**Solution: choosing the pressure that gives ZnSe (zinc blende) its wanted band gap**

Problem: at which pressure does the band gap of ZnSe (zinc blende) reach 2.922 eV, within 0.006 eV? Calculations with mBJ in VASP 6.6.1 answer this. The crystal structures were relaxed beforehand with another method, PBEsol. Only the following settings are available: 0, 0.5, 1, 1.5 and 2 GPa.

A first calculation at 0.5 GPa yields 2.895 eV.

One run cannot tell which way raises the value, so the next is at 1 GPa. It gives 2.921 eV. This is within the tolerance, so the search ends here.